Which of 15 crystals that contain niobium has an elastic constant C33 of 195.64 GPa, within 20.00 GPa? The elastic constant C33 is calculated for one candidate at a time with PET-OMAD-S in UPET 0.3.1.

Before choosing, we collect what is already known. Earlier calculations provide the formation energy for each candidate:

| candidate | formation energy (eV/atom) |
|---|---|
| NbAl5 (R-3c) | -0.24 |
| HfTaNbC3 (I4mm) | -0.80 |
| TiTaNbN3 (P3m1) | -1.43 |
| Zr2Nb2VN5 (R3m) | -1.47 |
| Nb2MoCN2 (P3m1) | -0.73 |
| Nb2VCN2 (P3m1) | -0.97 |
| TaNbIr6 (P-6m2) | -0.66 |
| NbAl7Rh3W (P312) | -0.40 |
| Ta3Nb3Pb2 (R32) | 0.16 |
| Ta3NbV2N6 (P321) | -1.24 |
| NbSi3C4 (P3m1) | -0.10 |
| Ta2Nb (CdI2 type) | -0.01 |
| ZrHfNbN3 (P3m1) | -1.70 |
| YNbBe2SiGe (P-3m1) | -0.57 |
| HfNb2 (P-3m1) | 0.08 |

Among crystals that contain niobium, a higher formation energy mostly goes with a lower elastic constant C33, as earlier results show. We use this to choose among the candidates.

First, Nb2VCN2 is calculated. The result is an elastic constant C33 of 430.27 GPa. This is too high, so the next candidate should have a higher formation energy. We take NbSi3C4, whose formation energy is -0.10 eV/atom. It gives 445.55 GPa. The result for NbSi3C4 moved away from the target, against the rule of thumb. So the formation energy does not decide everything. The search continues. To lower the result, we choose a higher formation energy. The candidate Ta3Nb3Pb2 (0.16 eV/atom) gives 191.25 GPa. This result is within the tolerance, so this is the crystal being sought.